Using GPAW with PBEsol, we calculate the effective electron mass of 12 crystals that contain tellurium, one at a time, looking for a value of 0.478 mₑ within 0.020 mₑ. The table below lists the band gap of every candidate, taken from earlier calculations.

| candidate | band gap (eV) |
|---|---|
| Cd3HgTe4 (P-43m) | 0.30 |
| GaAg2BTeSe3 (P1) | 0.76 |
| Te8O (C2) | 0.30 |
| Na2YTe2F (Cmmm) | 0.85 |
| Mg4Te2SeS (P1) | 1.85 |
| KLiZnTe2 (I-4m2) | 1.52 |
| Cd10Te8SeS (Pm) | 0.31 |
| K9Te3H2F (P-3m1) | 2.96 |
| Cs4SnTeS3 (Cc) | 1.67 |
| MnCd2Te3 (Cm) | 1.06 |
| Ba2LaAg5Te6 (C2/m) | 0.73 |
| Mg4TeSe2S (Pmm2) | 1.73 |

In earlier results for crystals that contain tellurium, crystals with a larger band gap have usually had a larger effective electron mass. The search makes use of this trend.

We start with Cd3HgTe4. Its effective electron mass is calculated to be 0.028 mₑ. The result is below the target, so we move to a crystal with a larger band gap. We choose K9Te3H2F (2.96 eV), which gives 0.462 mₑ. This crystal meets the requirement, so no further candidates need to be checked.